At what pressure is the lattice parameter a of AlGa2P2N (Imm2) equal to 3.567 Å, within 0.006 Å? We settle this with PBE calculations in VASP 6.6.1. In this set of calculations, runs are possible at 0, 5, 10 and 20 GPa and nowhere in between.

Starting at 0 GPa, we obtain 3.643 Å. We are too high at the moment. Recall that pressure usually shortens the lattice parameters. Following that, we try 10 GPa next, which gives 3.564 Å. That is within the tolerance, so the search ends here after two runs. Interpolated between the runs, the setting for exactly 3.567 Å comes out near 9.62 GPa.